### Finding the biaxial strain in the (001) plane that gives TaNb7C8 (P2/m) a chosen mean nearest-neighbour distance

The aim here is to find the biaxial strain in the (001) plane at which the mean nearest-neighbour distance of TaNb7C8 (P2/m) reaches 2.251 Å, to within 0.001 Å. This was done with calculations using PET-OMat-S in UPET 0.3.1. Only a fixed set of settings was available for the calculations, namely -1, 0, +1 and +2 %, so the answer has to be one of these.

At +2 %, the first calculation gives 2.259 Å. It is known that stretching a crystal usually moves its atoms apart. As the result up to this point was too high, this pointed towards 0 %, which gave 2.242 Å. A straight line through the last two runs reaches the target at about +1.1 %. The nearest available setting is +1 %, which gives 2.250 Å. Since this is within the tolerance, the search stopped at this point, having taken three runs.